**GeO2 (rutile): the pressure at which a target mean nearest-neighbour distance is reached**

The question is at which pressure the mean nearest-neighbour distance of GeO2 (rutile) reaches 1.874 Å, within 0.001 Å. It is answered by PET-OMAD-S calculations in UPET 0.3.1. Only the settings 0, 3, 6 and 9 GPa can be used for the runs.

A first run at 0 GPa gives 1.883 Å. It is known that pressure usually brings the atoms closer together. With the current value too high, the search was therefore moved to 3 GPa, which gave 1.879 Å. The last two runs are joined by a straight line, which meets the target at about 6.7 GPa. The nearest setting, 6 GPa, gives 1.874 Å. With this, the target of 1.874 Å is met within the tolerance, and the search is ended.